### Setting the electron affinity of SnC (zinc blende) by varying the thickness of a hydrogen-capped film with (110) faces

We seek the thickness of a hydrogen-capped film with (110) faces at which SnC (zinc blende) has an electron affinity of 2.97 eV. A deviation of 0.03 eV is accepted. The electron affinity is calculated with MS2, using GPAW. Before these calculations, all structures were relaxed with r2SCAN. Runs are possible at 5.4, 7.2, 9 and 10.8 Å, and at no other setting.

The search starts at 7.2 Å, which gives 2.52 eV. This is too low. One run does not show which way to go. A second run is therefore made at 5.4 Å. It gives 2.42 eV. The value moved away from the target. We therefore turn to 10.8 Å, on the opposite side. The result is 2.97 eV. The result is close enough to 2.97 eV. The search is complete after three runs.